**Target maximum atomic spin moment search across crystals that contain tin**

We go through 10 crystals that contain tin one at a time, computing the maximum atomic spin moment with r2SCAN in VASP 6.6.1, until one lands within 0.100 μB of 2.896 μB. Before these calculations, another method, PBEsol, relaxes the crystal structures. Below, the table gives each candidate with its density of states near the Fermi level from earlier calculations.

| candidate | DOS within 0.2 eV of the Fermi level (states/eV per atom) |
|---|---|
| FeSnPb (Ima2) | 0.5 |
| CdCu2SnO4 (P-3m1) | 0.3 |
| BaFe2SnO6 (P4/mmm) | 0.4 |
| BaMnSn2 (I4/mmm) | 0.7 |
| FeSn2 (I4/mcm) | 0.4 |
| CoAgAu2Sn4 (P2/m) | 0.4 |
| SmFeNiSn2 (I-4m2) | 1.3 |
| Mn3Sn (P6_3/mmc) | 0.9 |
| FeIr2Sn3 (Cmmm) | 0.5 |
| SrFeSnBi (I4/mmm) | 0.6 |

Earlier results for crystals that contain tin show that those with a higher density of states near the Fermi level mostly have a larger maximum atomic spin moment. This guides the choice of candidates.

We begin the search at FeSnPb, which yields 2.521 μB. Since the value is too low, we try SrFeSnBi, which has a higher density of states near the Fermi level (0.6 states/eV per atom). Result: 2.833 μB. This is the crystal we want, and the search ends.